At which strain along [100] under uniaxial stress does the volume per atom of Si4GeSnN8 (P1) reach 10.65 Å³, within 0.01 Å³? Calculations with PBEsol in VASP 6.6.1 answer this. Only the values -2.4, -1.2, 0, +1.2 and +2.4 % can be sampled in the calculations.

The search begins at -2.4 %, which gives 10.57 Å³. The last value was too low. It is known that stretching a crystal usually gives it more volume. This points to 0 % as the next setting. The run gave 10.72 Å³. A straight line through the last two runs reaches the target at about -1.1 %. The nearest available setting is -1.2 %, which gives 10.65 Å³. This meets the target of 10.65 Å³ within the tolerance. The search ends.